CaMg2Bi2 (P-3m1): setting the entropy at 298 K by means of the pressure

A search was made for the pressure at which the entropy at 298 K of CaMg2Bi2 (P-3m1) equals 38.80 J/(K·mol of atoms) to within 0.10 J/(K·mol of atoms), using PET-OMAD-S as implemented in UPET. Only the settings 0, 1, 2 and 4 GPa can be examined, as the runs are restricted to these values.

Starting at 0 GPa, the calculation gives 40.49 J/(K·mol of atoms). With the first run placed at one end of the range of settings and its result too high, the remaining candidates all lay on one side, and the following run, at 1 GPa, gave 39.57 J/(K·mol of atoms). From the last two runs, a linear estimate puts the target at roughly 1.8 GPa. The closest setting that can be used is 2 GPa, where the value is 38.85 J/(K·mol of atoms). This lies within the tolerance, and the search ended there.